The volume per atom of CoNiCu2 (Imm2) should come to 11.37 Å³, within 0.01 Å³. Calculations in SevenNet 0.13.0 with SevenNet-0 show at which strain along [001] under uniaxial stress this happens. Runs are possible only at -1.5, 0, +1.5 and +3 %.

At 0 %, the first result is 11.30 Å³.

The value so far is too low. Since stretching a crystal usually gives it more volume, the next run uses +1.5 %. It gives 11.36 Å³.

The result is close enough to the target of 11.37 Å³. The search stops here.